Tuning the density of RbNa5S6 (Amm2) through the biaxial strain in the (010) plane

Using LDA in VASP 6.6.1, we search for the biaxial strain in the (010) plane at which the density of RbNa5S6 (Amm2) equals 2.35 g/cm³ to within 0.01 g/cm³. Here the choice is limited: a run can be performed at -1.5, 0, +1.5 and +3 %, and at no other setting.

The first run, at 0 %, gives 2.40 g/cm³. To correct a value that is too high, we use the fact that stretching a crystal usually lowers its density. It points to +3 % as the next setting, for which we find 2.32 g/cm³. By a linear estimate from the last two runs, the target should lie at about +1.9 %. The run at +1.5 %, the nearest setting available, gives 2.36 g/cm³. This meets the target of 2.35 g/cm³ within the tolerance, which brings the search to an end.